Problem: for H4C9N2O (C2/m), which pressure brings the lattice parameter b to 15.80 Å within 0.01 Å? Each trial is an rVV10 calculation in the unnamed code. We may compute the crystal at 0, 0.5, 1, 1.5 and 2 GPa and at no other setting.

Run 1, at 0.5 GPa, gives 15.90 Å.

With the value too high and given that pressure usually shortens the lattice parameters, the search moves to 1.5 GPa. Result: 15.80 Å. Close enough to 15.80 Å, within the tolerance. Done.